Target: a volume per atom of 8.969 Å³, within 0.100 Å³, among 11 crystals that contain oxygen. Calculations run one candidate at a time, with PBEsol in VASP 6.6.1. The table gives the mean atomic mass of each candidate, known in advance.

\begin{tabular}{lrr}
\hline
candidate & structure & mean atomic mass (u) \\
\hline
ZrTi3O8 & C222 & 30.2 \\
NaSc2AgO4 & C2/m & 35.6 \\
Si3SnO8 & Imm2 & 27.6 \\
Zn6Al3GaO12 & Cm & 33.4 \\
Li7InO4 & C2/m & 18.9 \\
CsAl2AgO4 & P-6m2 & 44.8 \\
K2ZrWO6 & P4/mmm & 44.9 \\
Ba2SrRu3O9 & P4/mmm & 54.0 \\
CaCr4O8 & R-3m & 28.9 \\
Bi4NClO4 & C2/m & 94.9 \\
HfTiPb2O6 & R3m & 73.7 \\
\hline
\end{tabular}

Guide for the choice: in earlier results for crystals that contain oxygen, mean atomic mass and volume per atom mostly rise together, a higher mean atomic mass with a larger volume per atom.

1. Zn6Al3GaO12 is calculated first and gives 10.682 Å³.
2. Since the value is too high, Si3SnO8 is tried next for its lower mean atomic mass of 27.6 u. It gives 8.941 Å³.

Close enough to 8.969 Å³, so this crystal is the one looked for.